**Finding a crystal with a set surface energy among films with (111) faces that contain nickel**

Among 8 films with (111) faces that contain nickel, I am looking for one with a surface energy of 1.95 J/m², within 0.03 J/m². I calculate the surface energy one candidate at a time with SevenNet-l3i5 in SevenNet. I start from earlier calculations, which give the mean nearest-neighbour distance for every candidate:

\begin{tabular}{lrrr}
\hline
candidate & crystal structure & film & mean nearest-neighbour distance (Å) \\
\hline
Ni(111) & fcc & 14.0 Å & 2.479 \\
AlNi3(111) & Cu3Au type & 4.1 Å & 2.446 \\
NiSi2(111) & fluorite & 15.5 Å & 2.333 \\
Ni3Pt(111) & Cu3Au type & 4.2 Å & 2.463 \\
FeNi3(111) & Cu3Au type & 8.1 Å & 2.472 \\
NiCu2(111) & fluorite & 9.3 Å & 2.335 \\
Ni3Ge(111) & Cu3Au type & 6.1 Å & 2.479 \\
NiCu3(111) & Cu3Au type & 4.1 Å & 2.452 \\
\hline
\end{tabular}

Earlier results for films with (111) faces that contain nickel indicate that the surface energy tends to be higher when the mean nearest-neighbour distance is larger, so I chose candidates with this in mind.

1. I started with AlNi3(111). Its surface energy comes out as 1.84 J/m².
2. The value is below the target. I therefore chose Ni3Pt(111), with its larger mean nearest-neighbour distance of 2.463 Å, and got 1.58 J/m².
3. For Ni3Pt(111) the value moved the wrong way, contrary to what the rule of thumb suggests. So the mean nearest-neighbour distance does not decide everything, and I carry on. Since the result is too low, I moved to Ni(111), whose mean nearest-neighbour distance is larger at 2.479 Å. The result is 1.94 J/m².

I therefore ended the search here, since this is the crystal I set out to find.